## Search over biaxial strain in the (010) plane for a set minimum direct gap in GaInS3 (Cm)

Runs with PBEsol in GPAW 26.7.0 are used to pin down the biaxial strain in the (010) plane at which the minimum direct gap of GaInS3 (Cm) equals 1.18 eV, to within 0.02 eV. Before these calculations, all structures were relaxed with LDA. Only -0.75, 0, +0.75 and +1.5 % are on offer as run settings.

First run at 0 %: 1.29 eV.

That is too high, and one run does not show which way to go, so a second run is made at +0.75 %. It gives 1.17 eV. That is near enough to 1.18 eV. Search finished after two runs.